### Which value of the biaxial strain in the (111) plane brings Li (bcc) to the wanted mean nearest-neighbour distance

To see where the mean nearest-neighbour distance of Li (bcc) comes to 2.9554 Å within 0.0030 Å, I varied the biaxial strain in the (111) plane and calculated each case with PBEsol in the unnamed code. Runs are possible only at -2.25, -1.5, -0.75 and 0 %.

The first calculation was at 0 %. It came out at 2.9741 Å. The value so far was too high. Since stretching a crystal usually moves its atoms apart, I knew which side to go to, and the next run at -0.75 % gave 2.9559 Å. Close enough to the target, so I stopped here.